The aim was to find the pressure at which the density of states near the Fermi level of KCdI3 (cubic perovskite) reached 0.315 states/eV per atom within 0.010 states/eV per atom. This was determined from WC calculations in Quantum ESPRESSO. These calculations were performed on structures previously relaxed with r2SCAN. The grid of settings comprised 0, 2, 4, 6 and 8 GPa only.

At 0 GPa, the initial calculation yielded 0.368 states/eV per atom.

Since the result from the extreme setting used first was too high, all remaining candidates lay on one side of it. The run with 2 GPa followed and yielded 0.314 states/eV per atom. The result met the target of 0.315 states/eV per atom within the tolerance, so no further runs were made.